Screening of crystals of four elements for a target density of states near the Fermi level

Among 9 crystals of four elements, a crystal with a density of states near the Fermi level of 0.145 states/eV per atom within 0.005 states/eV per atom is sought. The candidates are calculated one after another with PBE+D3 in CP2K. The geometries used here had been obtained beforehand by relaxation with PBEsol.

For all candidates the mean atomic mass is available beforehand, as given below.

| candidate | structure | mean atomic mass (u) |
|---|---|---|
| MgZnCdTe3 | P3m1 | 97.5 |
| GaInAsN | P3m1 | 68.4 |
| ZnInAuO4 | R3m | 63.0 |
| ZnGaAuO4 | R3m | 56.6 |
| ZnAlAuO4 | R3m | 50.5 |
| Ag2SnPbS4 | C2/m | 83.7 |
| CuAgAuSn | P3m1 | 121.8 |
| AlGaAsN | R3m | 46.4 |
| MgGeAsP | R3m | 50.7 |

Earlier results indicate that, within crystals of four elements, the density of states near the Fermi level mostly rises with the mean atomic mass: those with a higher mean atomic mass have a higher density of states near the Fermi level. The search was directed on this basis.

Calculation of ZnGaAuO4 as the first candidate yields 0.260 states/eV per atom. The result lies above the target. Accordingly, AlGaAsN, whose mean atomic mass of 46.4 u is lower, is calculated next and gives 0.147 states/eV per atom. This crystal is therefore the one that was sought, and the search was concluded after two runs.